Which biaxial strain in the (001) plane brings Mn2SeSO8 (Amm2) to the wanted volume per atom

You wanted to know at which biaxial strain in the (001) plane Mn2SeSO8 (Amm2) has a volume per atom of 12.44 Å³, to within 0.02 Å³. I ran r2SCAN in VASP 6.6.1 at several settings to find out. Runs are possible at -1, 0, +1 and +2 % and at no setting in between.

First I tried 0 % and got 12.56 Å³. With the current value too high, and given that stretching a crystal usually gives it more volume, the sensible next step was −1 %. It produced 12.43 Å³.

Since that falls inside the tolerance, no further runs were needed. In total it took two runs. For exactly 12.44 Å³, interpolating between the runs suggests roughly −0.92 %.